# Adjusting number of layers to reach a given minimum direct gap in WS2 (R3m)

Goal: a minimum direct gap of 1.64 eV for WS2 (R3m), within 0.02 eV, set by number of layers. All runs are vdW-DF-cx calculations in SIESTA 5.4.2. Crystal structures were relaxed beforehand with PBE+D3(BJ). The available settings are limited to 1, 2, 3 and 5 layers. No other values can be run.

At 1 layer, the result is 1.97 eV. The first run already used a setting at the end of the range, and its value came out too high. That leaves only the settings on one side of it, so the next run uses 3 layers. It gives 1.80 eV. Not far enough yet. A run further on, at 5 layers, gives 1.64 eV. With this result inside the tolerance, the search ends. It took three runs.